Finding the pressure at which ZnO (zinc blende) reaches a target band gap

Calculations with GLLB-SC in GPAW were used to determine the pressure at which ZnO (zinc blende) attains a band gap of 2.241 eV, within 0.007 eV. For the geometries, we relied on an earlier relaxation with PBEsol. Only the settings 0, 5, 10 and 15 GPa are accessible in the present set of runs.

The first run, at 0 GPa, gives 2.184 eV. 10 GPa was tried next, because the first run, made at the end of the range of settings, gave a value that was too low and left candidates on one side only. It gave 2.290 eV. At 5 GPa, the setting closest to the linear estimate of 5.4 GPa, the result is 2.244 eV. No further settings were tried, as this value falls within the tolerance. The search thus required three runs.